At which pressure does the density of CdTe (zinc blende) reach 6.184 g/cm³, within 0.020 g/cm³? This was determined by PBEsol calculations in VASP. Runs can be carried out at 0, 1, 2, 3 and 4 GPa and at no other settings.

At 0 GPa, the initial calculation yields 5.823 g/cm³. So far the value is too low. It is known that pressure raises the density. The search therefore continues with 2 GPa, and the result is 6.082 g/cm³. A straight line through the last two runs reaches the target at about 2.8 GPa. The nearest available setting, 3 GPa, gives 6.197 g/cm³. At 3 GPa, the result of 6.197 g/cm³ is close enough to 6.184 g/cm³, and the search is complete.